### Band gap as a selection criterion for crystals of two elements

Problem: from 8 crystals of two elements, find a crystal with a band gap of 1.048 eV (tolerance 0.100 eV). The band gap is computed with HSE06 in VASP 6.6.1 for one candidate at a time. All calculations used structures previously relaxed with r2SCAN+rVV10. Known mean atomic masses of the candidates:

| candidate | mean atomic mass (u) |
|---|---|
| Te2C (Cmce) | 89.07 |
| SiGe3 (Imm2) | 61.49 |
| SiTe (Cmc2_1) | 77.84 |
| Se2C (Pa-3) | 56.65 |
| SnS (Cmcm) | 75.38 |
| VTe2 (P6_3/mmc) | 102.05 |
| Te2C (Pbcn) | 89.07 |
| CO2 (Cmce) | 14.67 |

For crystals of two elements, earlier results suggest that a higher mean atomic mass usually comes with a smaller band gap, so the choice follows that trend.

For VTe2, chosen first, the result is 0.362 eV. The value is too low. Moving to a lower mean atomic mass, we calculate Te2C (Cmce), whose mean atomic mass is 89.07 u, and obtain 0.878 eV. This is too low, so a crystal with a lower mean atomic mass is taken next: SiTe, with 77.84 u. It gives 1.016 eV. Since this value is within the tolerance of the target, the crystal is the one sought, found after three runs.